### Selecting from crystals of space group P1 by band gap

The target is a band gap of 0.40 eV within 0.10 eV. Candidates are 12 crystals of space group P1, calculated successively with PBE in CP2K 2026.2. Before these calculations, each structure was relaxed with r2SCAN.

Known values of mean atomic mass for all candidates are given below.

| candidate | mean atomic mass (u) |
|---|---|
| TaNbS5 | 62.02 |
| Zr3HfO8 | 48.35 |
| AlGaIn2S6 | 51.87 |
| La9Pd5Pt | 131.82 |
| SiGeSnO6 | 35.05 |
| Si22SnC | 31.19 |
| La3Y3TaNbO14 | 53.70 |
| TaNb5O15 | 42.16 |
| Ta5NbO15 | 58.94 |
| TaNbO5 | 50.55 |
| La9Pd2Pt4 | 149.56 |
| La9Pd4Pt2 | 137.74 |

The choice is guided by earlier results for crystals of space group P1: those with a higher mean atomic mass mostly have a smaller band gap. We start with Zr3HfO8, whose band gap comes out as 3.77 eV. Too high. A higher mean atomic mass is needed, so La9Pd2Pt4 (mean atomic mass 149.56 u) is calculated, giving 0.00 eV. From a straight line through the last two points, the target lies at a mean atomic mass near 138.82 u. We calculate La9Pd4Pt2 (137.74 u) and obtain 0.00 eV. Since the value lies below the target, we turn to La9Pd5Pt, whose mean atomic mass is lower at 131.82 u. It gives 0.00 eV. Too low. A lower mean atomic mass is needed, so TaNbS5 (mean atomic mass 62.02 u) is calculated, giving 0.36 eV. This crystal is the one sought, and the search ends.